In this protocol the transverse speed of sound of 9 crystals of four elements is calculated one crystal after the other with PET-MAD-S 1.6 in UPET until one of them reaches 5.04 km/s within 0.10 km/s. For every candidate the mean atomic mass is known in advance, and it is given in the table below.

```
candidate,structure,mean atomic mass (u)
AlGa2Au3Te6,Cm,126.9
Sc2AlIn3N6,Fmmm,45.4
Ta3Nb3C2N,P3,95.5
GeSnTeS,Cm,87.8
Ga2In2SbAs3,R3m,89.5
HfTi2CN2,P3m1,52.4
ScVPb2O6,Amm2,60.6
CsNaGeBr6,F-43m,78.7
V2SiS2N2,P-6m2,31.7
```

For crystals of four elements, earlier results indicate that a higher mean atomic mass mostly comes with a lower transverse speed of sound, so the next candidate is picked accordingly.

1. For ScVPb2O6, with which the search opens, the result is 2.37 km/s.
2. Because the last result is too low, we move to V2SiS2N2, whose mean atomic mass of 31.7 u is lower. The calculation yields 5.51 km/s.
3. By a straight line through the last two results, the target lies near a mean atomic mass of 36.0 u. Sc2AlIn3N6 comes closest among the rest (45.4 u) and gives 4.43 km/s.

In total, three runs were carried out, and the search ends without locating the wanted crystal. From the trend in the results and the guiding rule, its mean atomic mass ought to lie between 31.7 u and 45.4 u, but the remaining candidates all fall outside this window. The nearest value found belongs to V2SiS2N2 and amounts to 5.51 km/s.